**Finding the pressure that gives LuYAl2O6 (I-42m) a chosen mean nearest-neighbour distance**

Problem: find the pressure for which the calculated mean nearest-neighbour distance of LuYAl2O6 (I-42m) lies within 0.003 Å of 1.922 Å. Method: PBE+SOC, in the unnamed code. Only the following settings are available for runs: 0, 5, 10, 15 and 20 GPa.

At 15 GPa, the starting point, the result is 1.933 Å.

Because pressure usually brings the atoms closer together, a result that is too high points toward 20 GPa. Running at 20 GPa, we obtain 1.922 Å. We have reached the target of 1.922 Å within the tolerance, which ends the search.